Finding the pressure that gives Sr2HfSnO6 (P4/m) the wanted band gap

We want the pressure at which Sr2HfSnO6 (P4/m) has a band gap of 3.94 eV, within 0.03 eV. The calculations for this are done with PBEsol in Quantum ESPRESSO. For this question, the runs are limited to 0, 4, 8 and 12 GPa. Other settings cannot be computed here.

The first run, at 0 GPa, gives 3.55 eV.

Here is what we know so far: the first run used the end of the range, and its value is too low. The remaining settings all lie on one side of it. Trying 4 GPa next, we get 3.76 eV.

With a straight line through the two latest results, we expect the target near 7.4 GPa. The nearest setting we have is 8 GPa, and there we get 3.96 eV.

Good, that lies within the tolerance of the target value. The search ends here.

For an overview, the following table collects all the runs in the order they were carried out.

```
pressure (GPa)  band gap (eV)
0                        3.55
4                        3.76
8                        3.96
```